For BPO4 (I-4), the biaxial strain in the (001) plane is sought at which the volume per atom equals 10.557 Å³ within a tolerance of 0.030 Å³. The calculations are done with PBEsol in VASP. Calculations can be carried out only at the following settings: -1.6, -0.8, 0, +0.8 and +1.6 %.

A first run is made at 0 %. It gives 10.694 Å³.

With the value too high, the choice of the next setting follows from physics: stretching a crystal usually gives it more volume. The run at -0.8 % gives 10.570 Å³.

This lies within the tolerance of the target value, and no further runs are needed.